For BaCuP (P6_3/mmc), we search for the strain along [0001] under uniaxial stress that gives a volume per atom of 21.94 Å³ within 0.01 Å³. The runs use LDA in GPAW. Calculations are available only at -0.5, 0, +0.5 and +1 %.

We start at 0 %. This gives 21.99 Å³.

Because stretching a crystal usually gives it more volume, a result that is too high points to -0.5 %. That setting gives 21.94 Å³.

The result lies within the tolerance. The search ends after two runs.